# Reaching a chosen Fermi velocity in Si2GeC (P-4m2) by adjusting biaxial strain in the (001) plane

For Si2GeC (P-4m2), we search for the biaxial strain in the (001) plane that yields a Fermi velocity of 5.1 ×10⁵ m/s, allowing a deviation of 0.1 ×10⁵ m/s. Each trial is a calculation with WC in Elk 10.4.9. Before these calculations, the crystal structures had been relaxed with a different method, namely PBE. The calculations, however, can only be carried out at -2, -1, 0 and +1 %, and at no other settings.

A first calculation at 0 % returns 4.7 ×10⁵ m/s. This is too low, and a single run does not tell us which way to move, so a second run is made at -1 %. It gives 5.1 ×10⁵ m/s. This meets the target of 5.1 ×10⁵ m/s within the tolerance, and so the search is finished.